**Band gap of crystals that contain zinc: search for a set value**

Task: among 9 crystals that contain zinc, find one with a band gap of 1.89 eV (tolerance 0.08 eV). Method: r2SCAN, in VASP 6.6.1, one candidate per run.

Values of formation energy from earlier calculations are as follows.

```
candidate           formation energy (eV/atom)
Mg4ZnO5 (I4/mmm)                         -2.74
MgZnHgS3 (P3m1)                          -0.91
Zn3Se2S (I-4m2)                          -0.88
MgZnSeS (P4/mmm)                         -1.07
Zn2GeSnAs4 (Aem2)                        -0.22
ZnAlSbS (R3m)                            -0.54
MgZn4O5 (I4/mmm)                         -1.85
ZnNiSn2 (P-3m1)                          -0.12
K2Zn6O7 (P4_2/mnm)                       -1.63
```

Earlier results for crystals that contain zinc show that those with a higher formation energy mostly have a smaller band gap. This guides the choice among the candidates. For Zn2GeSnAs4, the first candidate, the band gap is 0.00 eV. Too low, so a crystal with a lower formation energy is next: K2Zn6O7, with formation energy -1.63 eV/atom. It gives 1.37 eV. Since the last result is too low, the next candidate has a lower formation energy: MgZn4O5, at -1.85 eV/atom, giving 1.93 eV. This crystal is the one sought, and the search ends.